# The biaxial strain in the (10-10) plane at which ScB2 (P6/mmm) reaches a given Drude plasma energy

The task is to find the biaxial strain in the (10-10) plane at which ScB2 (P6/mmm) has a Drude plasma energy of 5.74 eV, within 0.01 eV. The runs use PBEsol in GPAW. Runs can be made only at -1.6, -0.8, 0, +0.8 and +1.6 %. Settings in between cannot be run.

First run: 0 %, giving 5.68 eV. Too low. A single run cannot tell which way to go. The next run is at +1.6 %: 5.60 eV. The step went the wrong way. At -0.8 %, on the opposite side, the value is 5.71 eV. By a linear estimate the target lies near -1.45 %. The nearest setting available is -1.6 %. Result: 5.74 eV. The result is close enough to the target 5.74 eV. No further run is needed.